The question is which biaxial strain in the (010) plane brings the maximum atomic spin moment of Mn2FeNi4Pt (Pmm2) to 3.042 μB, within 0.008 μB. Each run uses PBEsol in VASP. Available settings for runs: -3, -1.5, 0, +1.5 and +3 %, and none in between.

The first run, at 0 %, gives 3.118 μB. One run cannot tell which way lowers the value. A run at +1.5 % gives 3.157 μB.

A linear estimate from the last two runs puts the target near -2.9 %. The closest setting, -3 %, yields 3.042 μB. The result lies within tolerance, and the search is complete after three runs.